There are 12 crystals that contain carbon. We need one with a maximum zone-centre phonon frequency without LO shift of 587.57 cm⁻¹ within 9.00 cm⁻¹. Each candidate is run separately with MACE-MPA-0 in MACE 0.3.16. Mean nearest-neighbour distance for each candidate, known from earlier calculations:

| candidate | structure | mean nearest-neighbour distance (Å) |
|---|---|---|
| Ta5CN4 | R-3m | 2.1862 |
| SrAg4CS | P-6m2 | 2.4127 |
| ZrSiC2 | Pmm2 | 1.8204 |
| TaNbC | P-3m1 | 2.1959 |
| CdNi3C | Pm-3m | 2.0878 |
| Ta2Nb3CN4 | P3m1 | 2.2262 |
| Zr6AlSnC2 | Fm-3m | 2.4567 |
| V4CN3 | Cmmm | 2.0224 |
| Ti3Nb2C2N3 | Imm2 | 2.1400 |
| Zr2CN | P4/mmm | 2.3203 |
| TiTaWC3 | Imm2 | 2.1661 |
| Mn6AlAuC2 | P4/mmm | 2.1064 |

In earlier results for crystals that contain carbon, mean nearest-neighbour distance and maximum zone-centre phonon frequency without LO shift mostly move in opposite directions. A larger mean nearest-neighbour distance points to a lower maximum zone-centre phonon frequency without LO shift. The next candidate is picked on that basis.

First candidate: TiTaWC3. Its maximum zone-centre phonon frequency without LO shift is 638.33 cm⁻¹. Too high, so we look for a larger mean nearest-neighbour distance. Ta2Nb3CN4 has 2.2262 Å. It gives 555.77 cm⁻¹. A straight line through the last two results puts the target at a mean nearest-neighbour distance of about 2.2031 Å. Of those left, TaNbC comes nearest (2.1959 Å). It gives 563.60 cm⁻¹. Too low. We choose Ta5CN4, with a smaller mean nearest-neighbour distance of 2.1862 Å. It gives 583.96 cm⁻¹. The target was 587.57 cm⁻¹. This crystal meets it, so the search stops.